The task is to find the biaxial strain in the (0001) plane that brings the minimum direct gap of MoSeS (P-6m2) to 1.51 eV, within 0.02 eV. Calculations with HSE06 in VASP 6.6.1 answer it. We relax the crystal structures with PBE+D3(BJ) before these calculations. At present the workflow accepts just the settings -2.25, -1.5, -0.75 and 0 %.

At 0 %, the first calculation yields 1.40 eV. At the outermost setting the first run gives a value that is too low. The remaining candidates all lie on one side, and the next run, with −0.75 %, gives 1.51 eV. This falls within the tolerance, which completes the search in two runs.